## Adjusting biaxial strain in the (001) plane to reach a target volume per atom in Co3RuSi8 (Cmmm)

At which biaxial strain in the (001) plane does Co3RuSi8 (Cmmm) have a volume per atom of 13.29 Å³, to within 0.01 Å³? Calculations with MACE-MPA-0 in MACE are used to answer this. At present, the calculations can be carried out at -2.25, -1.5, -0.75 and 0 % only.

A first run at 0 % comes out at 13.48 Å³.

At present the value is too high. Physics tells us that stretching a crystal usually gives it more volume, so -1.5 % comes next. Its result is 13.29 Å³. With this result inside the tolerance, no further runs are needed.